## Searching over the pressure for a chosen volume per atom of Zn4PbSe5 (I4/mmm)

To find the pressure at which the volume per atom of Zn4PbSe5 (I4/mmm) comes to 20.6 Å³ (within 0.1 Å³), I ran PBEsol calculations in VASP. Runs were only possible at 0, 2, 4 and 6 GPa, so the answer is limited to those points.

Starting at 6 GPa, the result is 19.1 Å³. The value so far is too low. Since pressure lowers the volume per atom, the next setting to try is 4 GPa, which gave 19.6 Å³. Linearly, the last two runs point to about 0.0 GPa. I used 0 GPa, the nearest setting, and got 20.6 Å³. That is within tolerance of the target, so the search stops here.